# Searching crystals that contain cobalt for a target net spin moment per atom outside the frozen 4f shells

Search over 14 crystals that contain cobalt for a net spin moment per atom outside the frozen 4f shells of 0.87 μB, within 0.03 μB. One PBE calculation per candidate, run in VASP. The table lists the volume per atom of each candidate, taken from earlier calculations.

```
candidate      structure  volume per atom (Å³)
Tm2Al3Co14          R-3m                 12.82
Dy2Co3Ge5           C2/c                 16.31
Tm2CoNi2            Cmce                 16.82
Pr2Ho2Co2As5       P-3m1                 22.24
Ho2Mg17Co4         I-42m                 20.81
Er3Co3Hg            Cmcm                 19.31
ErIn6Co4           I-42m                 19.64
HoIn4CoRh           Pnma                 20.64
RbK3Dy2Co           Cmcm                 51.79
DyTiCo11            Imm2                 12.44
Sm5Co2Ni15Ge8       Amm2                 15.16
Ho2GaCo3Sn4       Cmc2_1                 19.02
ErZn2Co2          P4/nmm                 15.80
Nd3GaCo3            Cmcm                 20.44
```

For crystals that contain cobalt, earlier results link volume per atom and net spin moment per atom outside the frozen 4f shells: where the volume per atom is larger, the net spin moment per atom outside the frozen 4f shells is mostly smaller. This sets the order of the search.

1. First candidate: RbK3Dy2Co, net spin moment per atom outside the frozen 4f shells 0.00 μB.
2. Below target. Next is Pr2Ho2Co2As5, with a smaller volume per atom of 22.24 Å³: 0.01 μB.
3. The result is too low. Moving to a smaller volume per atom, DyTiCo11 at 12.44 Å³ gives 1.15 μB.
4. Linear estimate: target near volume per atom 14.85 Å³. Sm5Co2Ni15Ge8, at 15.16 Å³, is closest among those left and gives 0.00 μB.
5. From the last two results on a straight line, the target lies at about 13.10 Å³ in volume per atom. The run on Tm2Al3Co14 (12.82 Å³) gives 0.86 μB.

The result is close enough to 0.87 μB, and the search ends with this crystal.